Aim: among 12 crystals of three elements, find one with a volume per atom of 16.87 Å³, within 0.60 Å³. Candidates are calculated one by one with PBEsol in the unnamed plane-wave code. Known mean atomic mass of the candidates:

\begin{tabular}{lrr}
\hline
candidate & structure & mean atomic mass (u) \\
\hline
HfTiSi & P4/nmm & 84.8 \\
Cr2CdS4 & spinel & 49.2 \\
AlGaCo2 & P4/mmm & 53.6 \\
Fe2Ni5Pd & I4/mmm & 63.9 \\
Zn2TeSe & I-42d & 84.3 \\
Ga2BC2 & I4/mmm & 34.9 \\
HfSnS4 & Cm & 70.9 \\
GaB2P3 & P3m1 & 30.7 \\
K2MnF4 & I4/mmm & 29.9 \\
YTiGa & P4/nmm & 68.8 \\
Ti3Co4Ag & R-3m & 60.9 \\
Li3PO4 & Pnma & 14.5 \\
\hline
\end{tabular}

Earlier results for crystals of three elements show that a higher mean atomic mass mostly goes with a larger volume per atom, which guides the choice.

1. First candidate: Fe2Ni5Pd, with a volume per atom of 11.25 Å³.
2. The result is too low. Next comes HfTiSi, whose mean atomic mass is higher (84.8 u). It gives 16.73 Å³.

The result meets the target of 16.87 Å³, which ends the search with this crystal.